# Screening crystals that contain selenium by maximum zone-centre phonon frequency without LO shift

The target is a maximum zone-centre phonon frequency without LO shift of 254.8 cm⁻¹, within 5.0 cm⁻¹, among 10 crystals that contain selenium. Each candidate's maximum zone-centre phonon frequency without LO shift is calculated in turn with SevenNet-l3i5 in SevenNet 0.13.0.

The mean atomic mass of each candidate is already known and is listed below.

| candidate | structure | mean atomic mass (u) |
|---|---|---|
| ScTaPb2Se6 | Fm-3m | 111.41 |
| AlGaIn2Se6 | P-6m2 | 80.02 |
| Zn3Cd2Se2S3 | R3m | 67.51 |
| CdHg2Te2Se | I-4m2 | 141.29 |
| ZnPb5Se2S4 | C2/m | 115.63 |
| SrCaSn2Se6 | Fm-3m | 83.89 |
| MgZn2Se3 | P3m1 | 65.33 |
| Pb4SeS3 | C2/m | 125.49 |
| Sr2PtSeO6 | C2/m | 54.53 |
| ZnCd5SeS5 | P2 | 72.23 |

Earlier results for crystals that contain selenium show that those with a higher mean atomic mass mostly have a lower maximum zone-centre phonon frequency without LO shift. I used this to choose the candidates.

The search begins with Sr2PtSeO6, whose maximum zone-centre phonon frequency without LO shift is 624.2 cm⁻¹. Since the value is too high, the next choice is CdHg2Te2Se, whose mean atomic mass is higher at 141.29 u. The result is 144.0 cm⁻¹. The linear estimate from the last two results is a mean atomic mass of about 121.27 u. The closest remaining candidate is Pb4SeS3, at 125.49 u, giving 206.2 cm⁻¹. A linear estimate through the last two results puts the mean atomic mass at about 113.14 u. The nearest remaining crystal, ScTaPb2Se6 at 111.41 u, gives 282.5 cm⁻¹. The last two results give a linear estimate of about 116.52 u for the mean atomic mass. Among the remaining candidates, ZnPb5Se2S4 is nearest at 115.63 u. It gives 253.5 cm⁻¹. This is the crystal in question. The search is finished after five runs.